Setting the mean nearest-neighbour distance of Sc3InN4 (R-3m) by adjusting the share of Sc replaced by Al

At which share of Sc replaced by Al does the mean nearest-neighbour distance of Sc3InN4 (R-3m) reach 2.1803 Å, within 0.0080 Å? Calculations with PBEsol in VASP answer this. We are restricted to runs at 0, 33.3, 66.7, 83.3 and 100 %.

Starting at 0 %, we obtain 2.2461 Å.
Next comes 33.3 %, which gives 2.1750 Å. It is chosen because the first run, made at the extreme setting, gave a value that was too high, so only settings on the opposite side are left to try.
This is within the tolerance of the target, so the search ends here.